# Matching a wanted entropy at 298 K within crystals that contain barium

Among 9 crystals that contain barium, one with an entropy at 298 K of 11.5 J/(K·mol of atoms), within 1.0 J/(K·mol of atoms), is sought. Calculations use PBEsol in VASP 6.6.1, for one candidate at a time.

Each candidate is listed below with its known mean atomic mass.

```
candidate,structure,mean atomic mass (u)
BaMg2BiAs,C2/m,93.97
BaICl,P4/nmm,99.89
BaSr2Al3Si3H3,R3,40.07
BaSn,Cmcm,128.02
BaGaSiH,P3m1,59.04
Ba2RuH6,Fm-3m,42.42
BaB6,Pm-3m,28.88
BaMg2Sb2,P-3m1,85.89
Ba2NbAlO6,Fm-3m,49.05
```

Earlier results for crystals that contain barium show that those with a higher mean atomic mass mostly have a higher entropy at 298 K. This guides the choice of candidate. The first candidate is BaICl. Its entropy at 298 K comes out at 46.9 J/(K·mol of atoms). This is too high. So a crystal with a lower mean atomic mass is next: BaB6, with a mean atomic mass of 28.88 u. It gives 11.5 J/(K·mol of atoms). This is the crystal that was sought.